Crystals that contain oxygen: screening for a target maximum zone-centre phonon frequency without LO shift

We search 8 crystals that contain oxygen for one with a maximum zone-centre phonon frequency without LO shift of 882.2 cm⁻¹, within 5.0 cm⁻¹, and calculate the maximum zone-centre phonon frequency without LO shift with rigid-ion Morse in LAMMPS for one candidate at a time.

For each candidate, the mean nearest-neighbour distance is already known from earlier calculations:

\begin{tabular}{lrr}
\hline
candidate & structure & mean nearest-neighbour distance (Å) \\
\hline
SrZrFe2O6 & R32 & 2.034 \\
BaCa2Sn3O9 & P4/mmm & 2.185 \\
ZrMn2SnO6 & R3 & 2.073 \\
BaSrTi2O6 & Fm-3m & 2.146 \\
GeSnO4 & Cmmm & 1.914 \\
MgO & P4\_2/mnm & 1.967 \\
SrCoGe2O6 & C2/c & 1.822 \\
BaSc2ZrO6 & I-42m & 2.162 \\
\hline
\end{tabular}

Earlier results for crystals that contain oxygen show that those with a larger mean nearest-neighbour distance mostly have a lower maximum zone-centre phonon frequency without LO shift, and this guides the choice.

The search begins with MgO. Its maximum zone-centre phonon frequency without LO shift is 679.2 cm⁻¹. The last value lies below the target, so the next candidate needs a smaller mean nearest-neighbour distance. We choose SrCoGe2O6 (1.822 Å), which gives 951.1 cm⁻¹. Too high. We therefore turn to GeSnO4, whose mean nearest-neighbour distance is larger at 1.914 Å, and obtain 917.3 cm⁻¹. After three runs, the search stops here. The results point to a mean nearest-neighbour distance between 1.914 Å and 1.967 Å for the wanted crystal, yet no untried candidate lies in that interval. The nearest value comes from GeSnO4, with 917.3 cm⁻¹.